# Screening crystals of space group Fm-3m that contain nitrogen for a given Debye temperature

To find which of 11 crystals of space group Fm-3m that contain nitrogen has a Debye temperature of 396 K within 6 K, we run PBEsol calculations in the unnamed code, one candidate at a time.

Earlier calculations give the volume per atom of each candidate, as listed below.

```
candidate  volume per atom (Å³)
Ca6AuSiN2                  21.6
Ca6SnBiN2                  22.7
In2Co6CN                   10.9
Ca6SiSnN2                  22.0
Cr6Cu2CN                   10.6
Ca6PbBiN2                  22.8
Mg2Sc6N                    20.6
Y6Al2N                     23.7
Ca6SiBiN2                  22.0
Ca6SiGeN2                  21.4
Ca6BiSbN2                  22.4
```

Earlier results for crystals of space group Fm-3m that contain nitrogen show that those with a larger volume per atom mostly have a lower Debye temperature, which helps guide the choice here.

First up is Cr6Cu2CN, which gives 566 K. Too high, so a larger volume per atom is called for. The next choice is Ca6SnBiN2, at 22.7 Å³, and it yields 371 K. A linear estimate through the two most recent results gives a volume per atom of about 21.1 Å³. Of the candidates still available, Ca6SiGeN2 lies nearest at 21.4 Å³, and its result is 451 K. From a linear estimate based on the last two results, the target lies at a volume per atom of about 22.3 Å³. Among those left, Ca6BiSbN2 is nearest (22.4 Å³) and gives 398 K. That makes it the crystal the search was after, and it ends after four runs.